Among 10 crystals that contain tin, the target is a formation energy of -2.1923 eV/atom to within 0.1000 eV/atom. Calculations use MS-B86bl in VASP 6.6.1 and treat one candidate at a time. The candidates and their volumes per atom, as obtained in earlier calculations, are as follows.

| candidate | structure | volume per atom (Å³) |
|---|---|---|
| TiSnO4 | I4_1md | 11.586 |
| SiSn6O8 | F-43m | 18.784 |
| SiSnAs2 | I-42d | 24.057 |
| Sn3Te2Se | I4/mmm | 30.436 |
| Zn2Sn | antifluorite | 21.574 |
| ZrNi4Sn | F-43m | 13.465 |
| SiSn | P3m1 | 27.560 |
| PtSn4 | Ccce | 23.731 |
| Ti3SnO8 | Immm | 11.133 |
| Ba2TiSnO6 | Fm-3m | 13.719 |

Within crystals that contain tin, earlier results link a larger volume per atom to a higher formation energy in most cases. Candidates are chosen with this in mind.

The first candidate is SiSn, with a formation energy of 0.1934 eV/atom. The result exceeds the target. Moving to a smaller volume per atom, we take ZrNi4Sn (13.465 Å³), which gives -0.4210 eV/atom. Above target, so the search moves to Ti3SnO8, with a smaller volume per atom (11.133 Å³), and obtains -2.5855 eV/atom. Joining the last two results by a straight line gives a volume per atom of roughly 11.557 Å³. Among those left, TiSnO4 is nearest at 11.586 Å³. It yields -2.2165 eV/atom. This value matches the target of -2.1923 eV/atom within the tolerance, so the search ends with this crystal.